Looking through crystals of three elements for the right minimum direct gap

We have 10 crystals of three elements and want one whose minimum direct gap is 1.206 eV, give or take 0.200 eV. The minimum direct gap is calculated with G0W0@PBE in VASP 6.6.1, one candidate at a time. For the geometry, we relied on structures relaxed earlier with PBEsol. Each candidate's mean atomic mass is known in advance, and the list is below.

| candidate | structure | mean atomic mass (u) |
|---|---|---|
| HfGe3O8 | P-42m | 43.70 |
| Tl3SbTe3 | R3m | 159.67 |
| Si2PbC3 | I-4m2 | 49.90 |
| Ga3AlAs4 | P3m1 | 66.98 |
| Ge2Bi2Te5 | Cm | 133.47 |
| LiAgTe | half-Heusler | 80.80 |
| ScBN2 | Pmn2_1 | 20.95 |
| ZnHgS2 | P-4m2 | 82.52 |
| SrIF | P4/nmm | 77.84 |
| CsBrO3 | R3m | 52.16 |

For crystals of three elements, past results suggest that a smaller minimum direct gap usually comes with a higher mean atomic mass. We pick candidates with that in mind.

Starting with ScBN2, we get a minimum direct gap of 1.823 eV.

That is too high, so we moved to a crystal with a higher mean atomic mass: HfGe3O8, at 43.70 u. It gives 3.359 eV.

The result for HfGe3O8 moved away from the target, against the rule of thumb, so the mean atomic mass is not all that matters. We carry on with the search. To bring the value down to the target, we chose a crystal with a higher mean atomic mass, namely ZnHgS2 at 82.52 u. The result is 1.139 eV.

So this is the crystal we were looking for, and the search ends after three runs.